## Finding a crystal with a required minimum direct gap among crystals of three elements

We wish to identify which of 16 crystals of three elements comes within 0.20 eV of a minimum direct gap of 2.54 eV. Each candidate is calculated separately in VASP with PBE0. The geometry of each crystal was fixed in advance by a relaxation with PBEsol.

Before we begin, we collect the known values of mean atomic mass for all candidates in a table.

| candidate | mean atomic mass (u) |
|---|---|
| Ga3InP4 (P-4m2) | 56.0 |
| GaIn3P4 (P-43m) | 67.3 |
| Ga2AsP (R3m) | 61.3 |
| ScBiO3 (P6_3/mmc) | 60.4 |
| CdTiO3 (Pnma) | 41.7 |
| CdHgS2 (P3m1) | 94.3 |
| NbFeSb (half-Heusler) | 90.2 |
| AlB2As3 (I-4m2) | 45.6 |
| ZrHfO4 (P-4m2) | 55.6 |
| Li2CN2 (I4/mmm) | 10.8 |
| Al2AsP (P3m1) | 40.0 |
| Al2PN (P3m1) | 24.7 |
| Hg6TeS5 (P31m) | 124.3 |
| GaInAs2 (P3m1) | 83.6 |
| In2CS (P3m1) | 68.4 |
| LuNiBi (half-Heusler) | 147.5 |

It helps to know a trend seen in earlier results for crystals of three elements: a higher mean atomic mass usually comes with a smaller minimum direct gap. We rely on this trend when picking candidates.

Our starting candidate is CdTiO3, whose minimum direct gap is found to be 4.40 eV. Because this is too high, the next run is for GaInAs2, a crystal with a higher mean atomic mass (83.6 u). It yields 1.05 eV. A straight line through the last two results places the target at a mean atomic mass of about 65.0 u. Of the remaining candidates, GaIn3P4 comes nearest, with 67.3 u, and it gives 2.45 eV. Since the value lies within the tolerance, this is the crystal we set out to find. In total the search required three runs.